Which biaxial strain in the (001) plane yields a minimum direct gap of 3.214 eV (within 0.010 eV) for ZnS (zinc blende)? We answer with HSE06@PBE calculations in GPAW. We take the crystal structures from an earlier relaxation with PBEsol. The set of possible settings consists of -1, 0, +1 and +2 % and nothing in between.

We start at 0 % and obtain 3.395 eV. This exceeds the target, and one point cannot tell the direction. A second run at -1 % gives 3.407 eV. We reverse direction and run at +1 %, which gives 3.301 eV. The linear estimate from the last two runs points to about +2.6 %. We run at +2 %, the closest available setting, and obtain 3.211 eV. The result meets the target 3.214 eV within the tolerance, and we stop here after four runs.